This search addresses the biaxial strain in the (001) plane at which Zr2TiSiO8 (I-4m2) attains a strain normal to the plane of 1.43 % (tolerance 0.10 %), using Quantum ESPRESSO at the PBE level. The search was confined to the discrete settings -2, -1, +1 and +2 %.

The first run, at +2 %, gives −1.24 %.

Because a crystal that is stretched in a plane usually gets thinner across it and the current value was too low, −1 % was chosen for the next run, giving 0.71 %.

A straight line through the last two runs reaches the target at about −2.1 %. The nearest available setting, −2 %, gives 1.49 %.

With this value, the target of 1.43 % is reached within the tolerance after three runs, and the search was stopped.